**On the biaxial strain in the (001) plane required for a given band gap in Ba2TiSnO6 (P4/mmm)**

Using CP2K 2026.2 and optB88-vdW, a series of runs was performed on Ba2TiSnO6 (P4/mmm) to locate the biaxial strain in the (001) plane at which its band gap equals 2.01 eV within 0.02 eV. The crystal structures used here had previously been relaxed with r2SCAN. Results can be obtained at 0, +0.8, +1.6 and +2.4 %, but not at intermediate or further settings.

The value obtained at 0 %, the starting point, is 2.32 eV. The value from the first run, taken at an end of the range, was too high. Since the search cannot go further in that direction, it proceeds to +0.8 %, where the value is 2.21 eV. The last two runs, joined by a straight line, point to approximately +2.25 %. At +2.4 %, the closest available setting, the value is 2.00 eV. This value meets the target within the tolerance, and the search is therefore complete.